At which pressure does the volume per atom of TiTaO4 (Cmmm) come to 11.09 Å³, within 0.03 Å³? This is answered with calculations in SevenNet, using SevenNet-l3i5. Calculations are available only at 0, 2.5, 5, 7.5 and 10 GPa.

A first calculation at 2.5 GPa yields 11.32 Å³. At this point the value is too high. The relevant fact is that pressure lowers the volume per atom. This points to 7.5 GPa as the next setting. The run gives 11.07 Å³. This is within the tolerance of the target. The search stops here. By interpolation, the setting for exactly 11.09 Å³ is about 7.10 GPa.